For ZnO (zinc blende), I searched for the pressure that brings the mean nearest-neighbour distance to 1.9313 Å ± 0.0030 Å. All runs used PET-OMat-S+D3(BJ) in UPET 0.3.1. The available settings are limited to 0, 5, 10 and 15 GPa, and I have no runs at any other value.

I started at 5 GPa and obtained 1.9670 Å. The value so far is too high. Since pressure usually brings the atoms closer together, I moved to 10 GPa, which gave 1.9474 Å. From a straight line through the last two runs I expected the target near 14.1 GPa. The run at 15 GPa, the nearest setting, gave 1.9301 Å. The result lies within the tolerance of the target, so no further runs are needed.